Using the unnamed code with PBEsol, candidates from 12 crystals that contain magnesium are calculated one by one until one has a density of states at the Fermi level of 0.691 states/eV per atom within 0.020 states/eV per atom.

Known values of the volume per atom, from earlier calculations, for each candidate:

```
candidate,volume per atom (Å³)
Mg2Ni4RhRuC2 (I4/mmm),11.444
Mg2HfNbO6 (P4/mmm),12.867
MgPb2H6 (I4/mmm),11.831
Mg2AgAu (P4/mmm),17.426
Mg2FeNi4RhC2 (I4/mmm),11.027
MgCuO2 (P-6m2),10.799
MgCoNi2C (P4/mmm),10.587
MgCoO2 (R-3m),9.172
MgFeO2 (R-3m),9.406
MgCuO2 (R-3m),9.345
Mg2CoNi4RhC2 (I4/mmm),11.041
Mg2MnNi4RhC2 (I4/mmm),11.190
```

For crystals that contain magnesium, a larger volume per atom has mostly gone with a lower density of states at the Fermi level in earlier results. The choice is guided by that.

1. The first candidate is Mg2HfNbO6, and its density of states at the Fermi level comes out as 0.241 states/eV per atom.
2. Below target, so the search moves to a smaller volume per atom: MgCoO2 at 9.172 Å³ gives 0.678 states/eV per atom.

This crystal is the one sought, matching 0.691 states/eV per atom. The search ends after two runs.